The task: find one of 8 crystals that contain bromine whose shear modulus is 7.2 GPa, within 0.4 GPa. We calculate candidates one by one with r2SCAN+D3(BJ) in VASP.

For each candidate, earlier calculations provide the mean nearest-neighbour distance. We list these values below.

| candidate | structure | mean nearest-neighbour distance (Å) |
|---|---|---|
| LiBr | wurtzite | 2.5079 |
| AuBr | P4_2/ncm | 2.4731 |
| HgBr | I4/mmm | 2.5886 |
| CuBr | wurtzite | 2.4246 |
| La2GeBr2 | R-3m | 3.0743 |
| PBr3 | P6_3 | 2.2372 |
| SnBr4 | P-43m | 2.4560 |
| MgBr2 | CdI2 type | 2.6633 |

We draw on earlier results for crystals that contain bromine. In these, a larger mean nearest-neighbour distance mostly means a higher shear modulus. That steers the choice.

Candidate one is SnBr4. The calculation gives 4.1 GPa.

Below the target. Next comes MgBr2, with a larger mean nearest-neighbour distance of 2.6633 Å. It gives 13.0 GPa.

Fit a straight line to the last two results. The target sits at a mean nearest-neighbour distance of about 2.5282 Å. LiBr, with 2.5079 Å, is the best match left and yields 7.2 GPa.

This is the crystal we are looking for, so the search ends.